We seek, among 12 crystals that contain indium, one with a band gap of 0.7 eV (tolerance 0.1 eV). Candidates are calculated one by one with r2SCAN in VASP. The crystal structures had previously been relaxed with PBEsol.

The table gives the known mean atomic mass of each candidate.

```
candidate,structure,mean atomic mass (u)
Ti6GaIn,P-6m2,59.0
In6WO12,R-3,56.0
LiInTl2Cl6,P4/mmm,74.3
Sc2AlGaInN5,C2/m,37.1
ScGa2InN4,R-3m,44.4
Al2In5N7,C2,51.9
AlIn3SbAsP2,Cm,78.8
In2BiF,P4/nmm,114.4
In3AsP2,Imm2,80.2
Al6Ga4In2As3P9,P1,48.9
In4Au,I4_1/a,131.2
In2BP3,I-4m2,55.6
```

We are guided by earlier results for crystals that contain indium: where the mean atomic mass is higher, the band gap is mostly smaller. First, In2BiF: 0.0 eV. Too low. We therefore take In3AsP2, whose mean atomic mass is lower (80.2 u), and obtain 0.7 eV. That matches the target within the tolerance, and the search is complete after two runs.